We are given 11 crystals of space group I4_1/amd and wish to find one whose density lies within 0.2 g/cm³ of 8.3 g/cm³. The density is computed for a single candidate at a time, with PW91 in SIESTA.

For every candidate the mean atomic mass is known beforehand, as listed here.

```json
[
  {"candidate": "Si", "mean atomic mass (u)": 28.1},
  {"candidate": "YVO4", "mean atomic mass (u)": 34.0},
  {"candidate": "BaNa4N2", "mean atomic mass (u)": 36.8},
  {"candidate": "HfO2", "mean atomic mass (u)": 70.2},
  {"candidate": "TaBiO4", "mean atomic mass (u)": 75.7},
  {"candidate": "BaAg2O2", "mean atomic mass (u)": 77.0},
  {"candidate": "LiLuO2", "mean atomic mass (u)": 53.5},
  {"candidate": "TiO2", "mean atomic mass (u)": 26.6},
  {"candidate": "ZrSiO4", "mean atomic mass (u)": 30.6},
  {"candidate": "LiBiO2", "mean atomic mass (u)": 62.0},
  {"candidate": "SnSiO4", "mean atomic mass (u)": 35.1}
]
```

We are guided by earlier results for crystals of space group I4_1/amd: within this group, a higher mean atomic mass mostly goes with a higher density.

1. For the first candidate, SnSiO4, we obtain a density of 5.2 g/cm³.
2. The result is below the target. The next candidate should have a higher mean atomic mass, and HfO2, at 70.2 u, gives 8.2 g/cm³.

The answer is HfO2, which gives 8.2 g/cm³. This took two runs.